Reaching a set density in Li4TeO5 (P-1) by varying the biaxial strain in the (010) plane

Which biaxial strain in the (010) plane puts the density of Li4TeO5 (P-1) at 4.27 g/cm³, within 0.01 g/cm³? Calculations with PBEsol in VASP settle it. Runs are only available at -4.5, -3, -1.5 and 0 %.

I started at −1.5 % and got 4.35 g/cm³. Stretching a crystal usually lowers its density. With the current value too high, that points to 0 %, and the run there gives 4.27 g/cm³. That meets the target of 4.27 g/cm³ within the tolerance, so no further runs are needed.